Selecting among crystals that contain phosphorus by minimum direct gap

The aim was to identify which of 11 crystals that contain phosphorus had a minimum direct gap of 3.29 eV within 0.06 eV. Candidates were calculated one after the other with TASK in GPAW. Structural relaxation had been performed beforehand with PBEsol.

The following table contains the mean atomic mass of all candidates, which was known in advance.

```
candidate    structure  mean atomic mass (u)
GaAlP2             R3m                    40
GaInP2           P-4m2                    62
Mg3Cd3P4         P-42m                    53
CaZn2P2          P-3m1                    47
BaCd2P2          P-3m1                    85
ZnSnP2           I-42d                    62
AlP        zinc blende                    29
Li3P          P6_3/mmc                    13
Al3SbP2          I-4m2                    44
PdP2              C2/c                    56
SrZn2P2          P-3m1                    56
```

Previous results on crystals that contain phosphorus showed the mean atomic mass and the minimum direct gap mostly moving in opposite directions, those with a higher mean atomic mass having a smaller minimum direct gap. This guided the search.

1. We began with AlP, which gave 4.79 eV.
2. This result was too high, so a crystal with a higher mean atomic mass was taken next: PdP2, with 56 u, gave 1.07 eV.
3. A straight line through the last two results placed the target at a mean atomic mass of about 40 u. Of the remaining candidates, GaAlP2 came closest, with 40 u, and gave 2.99 eV.

The search terminated after three runs without identifying the wanted crystal. Its mean atomic mass was constrained by the results and the guiding rule to lie between 29 u and 40 u, yet the untried candidates all lay outside this range. The result closest to it was 2.99 eV, obtained for GaAlP2.